The question addressed is which biaxial strain in the (0001) plane brings the strain normal to the plane of Pb2TeSe (R-3m) to 0.54 %, within 0.10 %. Answers are obtained from PBE calculations carried out in VASP. Calculations are available only at the following settings: -1, -0.5, +0.5 and +1 %.

The first run, at +1 %, gives -1.02 %.

So far the value is too low. It is known that a crystal that is stretched in a plane usually gets thinner across it. The search therefore moves to +0.5 %, and the result is -0.52 %.

A straight line through the last two results reaches the target at about -0.56 %. The nearest available setting, -0.5 %, gives 0.50 %.

This is within the tolerance around the target, and no further runs are needed. The search required three runs in total.